# Search for a target ionisation energy among films with (10-10) faces

Among 13 films with (10-10) faces, one is sought whose ionisation energy equals 5.4 eV within 0.1 eV. Each candidate is calculated in turn with PBE0@PBE in GPAW 26.7.0. Structural relaxation was done separately, with PBEsol, before the properties were calculated.

Earlier calculations give the band gap of each candidate, as listed in the following table.

| candidate | crystal structure | film | band gap (eV) |
|---|---|---|---|
| Ca2PbF6(10-10) | P-3m1 | 13.7 Å | 6.8 |
| ZnS(10-10) | wurtzite | 9.8 Å | 4.3 |
| SnO2(10-10) | P3_121 | 10.6 Å | 3.6 |
| CdSe(10-10) | – | 15 Å, Se at the surface | 2.5 |
| GaSb(10-10) | – | 8 Å, Sb at the surface | 1.7 |
| CdPbS2(10-10) | R-3m | 5.8 Å | 2.5 |
| Rb2LiRhCl6(10-10) | P-3m1 | 17.9 Å | 4.1 |
| CdS(10-10) | wurtzite | 3.6 Å | 3.7 |
| AlSb(10-10) | wurtzite | 15.0 Å | 2.2 |
| AlInO3(10-10) | P6_3/mmc | 5.6 Å | 3.9 |
| Ga3AsP2(10-10) | – | 10 Å, As at the surface | 2.3 |
| Cd4Se3S(10-10) | – | 15 Å, S at the surface | 2.6 |
| ZnTe(10-10) | wurtzite | 14.8 Å | 3.2 |

Among films with (10-10) faces, a larger band gap has mostly gone with a higher ionisation energy in earlier results, and the search makes use of this.

The first calculation is made for ZnS(10-10) and yields 7.2 eV. This is too high, so the next candidate should have a smaller band gap: Ga3AsP2(10-10), with 2.3 eV. It gives 5.5 eV. This crystal meets the target of 5.4 eV within the tolerance, and the search ends after two runs.